# Finding the biaxial strain in the (0001) plane that gives NiO2 (P-3m1) a chosen minimum direct gap

The question is which biaxial strain in the (0001) plane brings the minimum direct gap of NiO2 (P-3m1) to 3.27 eV, within 0.01 eV. Runs with PBE0 in VASP 6.6.1 are used to find it. Before these calculations, all structures were relaxed with PBE+D3(BJ). Runs could be carried out at -1, -0.5, 0, +0.5 and +1 % and at no other setting.

Starting at 0 %, the calculation returns 3.15 eV.

The value falls short of the target. A second setting, +0.5 %, is tried to see how the result responds. It gives 3.10 eV.

Following a straight line through the two latest results, the target should lie near -1.20 %. The run is made at -1 % and yields 3.27 eV.

The target was 3.27 eV, and this result lies within the tolerance. The search therefore ends.